At what share of Lu replaced by Ti does the volume per atom of LuN (rock salt) reach 10.88 Å³, to within 0.20 Å³? In this example we answer that question with PET-OMAD-S calculations in UPET. Each calculation has to use one of the settings listed here: 0, 25, 50, 75 and 100 %.

A first run at 75 % returns 10.14 Å³.

The value is too low, but with only one run we do not yet know which direction to take. A second run at 100 % gives 9.28 Å³.

A linear estimate from the last two runs points to about 53 %. The nearest setting we can use is 50 %, and it gives 10.87 Å³.

This lies within the tolerance, so the search is finished after three runs.